Search for a target maximum gap near the Fermi level among point defects in crystals that contain silicon

The search looks among 9 point defects in crystals that contain silicon for one with a maximum gap near the Fermi level of 1.08 eV, within 0.05 eV. Candidates are calculated one by one with r2SCAN in GPAW.

For each candidate, the change in volume per atom is known from earlier calculations:

| candidate | crystal structure | defect | change in volume (%) |
|---|---|---|---|
| MgSiO3 | R3c | F-doped, cell of 40 atoms | 4.015 |
| HfSiC2 | R3m | Al-doped, cell of 28 atoms | 0.991 |
| Si2GeN4 | Imma | S-doped, cell of 28 atoms | 5.250 |
| Si7Sn | Amm2 | Al-doped, cell of 32 atoms | -1.123 |
| SiS2 | I-42d | 25% As | 2.568 |
| SiGe | wurtzite | 5.56% As | -0.001 |
| Si5GeSn2 | P-42m | In-doped, cell of 32 atoms | 1.365 |
| Si7Ge | P-43m | Ga-doped, cell of 32 atoms | 0.133 |
| SiGe3 | R3m | Al-doped, cell of 28 atoms | 0.377 |

The choice among point defects in crystals that contain silicon is guided by earlier results. Within point defects in crystals that contain silicon, a larger change in volume per atom mostly comes with a larger maximum gap near the Fermi level.

For F-doped MgSiO3, the first candidate, the maximum gap near the Fermi level comes out as 3.66 eV.

This is too high, so a crystal with a smaller change in volume per atom is next: Al-doped Si7Sn, at -1.123 %. It gives 0.24 eV.

A linear estimate from the last two results gives a change in volume per atom of about 0.139 %. Of the remaining candidates, Ga-doped Si7Ge (0.133 %) is closest. It yields 0.57 eV.

The last two results, joined by a straight line, point to a change in volume per atom of about 2.074 %. SiS2 with 25% As, at 2.568 %, is the closest left and gives 1.06 eV.

This crystal meets the target of 1.08 eV, so the search stops here.